Selection from films with (110) faces by ionisation energy

Target: an ionisation energy of 6.344 eV within 0.100 eV, among 13 films with (110) faces. Each candidate was calculated individually with TPSS using VASP. Atomic positions and cell parameters were taken from earlier relaxations with r2SCAN. The candidates and their band gaps, as obtained in earlier calculations, are as follows.

| candidate | crystal structure | film | band gap (eV) |
|---|---|---|---|
| ZnSe(110) | zinc blende | 6.0 Å | 2.18 |
| H4BrN(110) | P-43m | 8.4 Å | 3.98 |
| InSb(110) | zinc blende | 7.0 Å | 0.27 |
| ZnO(110) | zinc blende | 11.3 Å | 1.15 |
| AlP(110) | zinc blende | 17.4 Å | 1.27 |
| NaI(110) | rock salt | 11.3 Å | 3.52 |
| ZnF2(110) | rutile | 6.8 Å | 3.66 |
| LiInO2(110) | I4_1/amd | 4.6 Å | 1.22 |
| SnO2(110) | rutile | 6.8 Å | 1.40 |
| Cd2TeSe(110) | Pmn2_1 | 8.0 Å | 1.17 |
| InN(110) | zinc blende | 8.9 Å | 0.47 |
| GaAgSe2(110) | I-42d | 8.4 Å | 1.59 |
| Na2PtH6(110) | Fm-3m | 5.1 Å | 4.53 |

For films with (110) faces, earlier results indicate that the ionisation energy tends to be higher when the band gap is larger. This was used to select the next candidate.

1. The search starts with Cd2TeSe(110), which gives 5.436 eV.
2. To raise the result, a candidate with a larger band gap was selected: ZnSe(110), with 2.18 eV. It gives 5.696 eV.
3. Too low. Moving to a larger band gap, the next candidate is NaI(110) (3.52 eV), which yields 5.642 eV.
4. NaI(110) moved the result away from the target. The band gap thus does not fully govern the outcome, and the search was continued. To raise the result, a candidate with a larger band gap was selected: Na2PtH6(110), with 4.53 eV. It gives 6.320 eV.

The result matches the target of 6.344 eV within the tolerance, so this is the crystal sought.